Objective: identify which of 10 crystals of space group P312 has a transverse speed of sound of 2.79 km/s, within 0.03 km/s. The transverse speed of sound is calculated with PBEsol in VASP, one candidate at a time.

For each candidate, volume per atom is already available from earlier calculations:

```
candidate  volume per atom (Å³)
BaTaSbO6                 15.807
BaNaVF6                  16.177
CaBiAsO6                 13.168
CdMoSiO6                 11.215
GaBiTeO6                 12.883
GaBiSO6                  11.275
GaBiSeO6                 12.068
SrMnWO6                  13.216
PbSbAsO6                 13.739
CaSnPbCl6                29.225
```

Within crystals of space group P312, earlier results link a larger volume per atom to a lower transverse speed of sound in most cases. The selection relies on this.

The search starts with BaTaSbO6, which gives 2.50 km/s.

The result is below the target, so the next candidate has a smaller volume per atom: CaBiAsO6, at 13.168 Å³. It gives 2.90 km/s.

Joining the last two results by a straight line gives a volume per atom of roughly 13.894 Å³ for the target. The closest candidate left is PbSbAsO6, with 13.739 Å³. It gives 2.74 km/s.

To raise the value, a crystal with a smaller volume per atom is taken: SrMnWO6, at 13.216 Å³. Its result is 2.79 km/s.

This crystal satisfies the requirement, so no further candidates are checked. Total: four runs.